For Sr2ZrPbO6 (Fm-3m), the pressure is sought at which the density comes to 6.524 g/cm³, with a tolerance of 0.010 g/cm³. Each run uses SCAN as implemented in VASP 6.6.1. The available runs are restricted to the settings 0, 2.5, 5 and 7.5 GPa.

A first calculation at 7.5 GPa gives 6.713 g/cm³.
It is known that pressure raises the density. With the present value too high, the appropriate next setting is 5 GPa, and it gives 6.622 g/cm³.
Drawing a straight line through the two most recent results gives about 2.3 GPa for the target. The run at 2.5 GPa, the nearest available setting, gives 6.526 g/cm³.
The result agrees with the target of 6.524 g/cm³ within the tolerance, so no further run is needed.